## Picking one of the crystals that contain tin by its band gap

The goal is a band gap of 0.86 eV, within 0.08 eV, among 13 crystals that contain tin. The candidates are calculated one by one with HSE06@PBE in GPAW 26.7.0. These calculations start from structures that had already been relaxed with rVV10.

For guidance, the table below gives the known mean atomic mass of each candidate.

| candidate | mean atomic mass (u) |
|---|---|
| ZnSnS2 (P-6m2) | 62.1 |
| GeSnTeSe (R3m) | 99.5 |
| Ge2SnPbS4 (Pm) | 74.9 |
| SnSe (Cmcm) | 98.8 |
| ZnSn3O4 (Pmm2) | 60.7 |
| SrSnO2 (Cmc2_1) | 59.6 |
| Ge3Sn3Te3SeS2 (Cm) | 91.7 |
| SrSnBr4 (P4/nmm) | 87.7 |
| MgZnSn2O4 (P4/nmm) | 48.9 |
| NbSn2BiO6 (Pmm2) | 63.5 |
| SnPbSeS (Pmn2_1) | 109.2 |
| GeSnO2 (Cmc2_1) | 55.8 |
| Ge4Sn2Pb2SeS7 (Cm) | 77.9 |

To pick candidates, we rely on what earlier results for crystals that contain tin show: those with a higher mean atomic mass mostly have a smaller band gap.

The first candidate is SrSnBr4, and its band gap comes out as 3.33 eV.

Because the result is too high, we choose SnPbSeS next, whose mean atomic mass of 109.2 u is higher. Its value is 0.84 eV.

This crystal meets the tolerance, and the search closes after two runs.